For AlAs (zinc blende), we need the biaxial strain in the (111) plane at which its maximum zone-centre phonon frequency without LO shift comes to 353.3 cm⁻¹ within 1.0 cm⁻¹. We find it with PBEsol runs in VASP. Runs can only be done at -2, -1, 0, +1 and +2 %.

The first run, at −1 %, gives 360.3 cm⁻¹. Too high so far. To find the right direction, a second run at 0 % is made, giving 353.4 cm⁻¹. This lies within the tolerance of the target, so the search ends after two runs.